The thickness of a film with (110) faces at which CdO (zinc blende) reaches a target band gap

We look for the thickness of a film with (110) faces at which the band gap of CdO (zinc blende) reaches 1.761 eV within 0.020 eV, and answer this with HSE06 calculations in VASP. We use crystal structures that were relaxed beforehand with PBE. Calculations are possible at 5.5, 7.3, 9.1 and 10.9 Å and at no intermediate or further settings.

We start at 10.9 Å and obtain 1.502 eV. A first result below the target at the outermost setting leaves only one direction open. The search therefore turns to 9.1 Å and finds 1.611 eV. The last step goes the right way but not far enough, so we continue to 7.3 Å and obtain 1.751 eV. The result meets the target within the tolerance, and the search stops after three runs.